For Mg2SiGeO6 (Cc), we look for the share of Mg replaced by Zn that gives a volume per atom of 10.56 Å³ within 0.03 Å³. The volume per atom is calculated with r2SCAN, using VASP. Runs can be done at 0, 25, 50 and 75 %, and at no other setting.

The first setting tried is 0 %, which gives 10.48 Å³.

The result of the first run, made at the edge of the range of settings, was below the target. This leaves settings on one side only. Of these, 25 % is run next, with the result 10.56 Å³. The target is reached at 25 %, where the result is 10.56 Å³. This required two runs.